For Ti4MoCN4 (Imm2), the strain along [010] under uniaxial stress giving a volume per atom of 9.84 Å³ within 0.01 Å³ is located with SevenNet-0 calculations in SevenNet. Runs exist for 0, +0.75, +1.5 and +2.25 % and for no other setting.

A first run at +0.75 % gives 9.80 Å³.

As stretching a crystal usually gives it more volume and the result so far is too low, the search moves to +2.25 %, giving 9.89 Å³.

From a straight line through the last two results, the target lies at about +1.42 %. We run at +1.5 %, the nearest setting available, and obtain 9.84 Å³.

The result matches the target of 9.84 Å³ within tolerance, and no further runs are needed.